At which share of Ti replaced by Hf does the density of Ti3MoN2 (Imm2) equal 11.67 g/cm³, within 0.30 g/cm³? r2SCAN calculations in VASP are used to answer this. Runs are available at 0, 33.3, 50, 83.3 and 100 % and at no intermediate or further settings.

The first run, at 100 %, gives 12.44 g/cm³.

The first run used a setting at one end of the available range, and the result was too high. Only settings on one side are therefore left, and 50 % was run next. It gave 9.40 g/cm³.

From the last two runs, a linear estimate gives roughly 87 %. The next run is therefore at 83.3 %, the nearest possible setting, and gives 11.51 g/cm³.

The result is within the tolerance, which ends the search. In total, three runs were needed.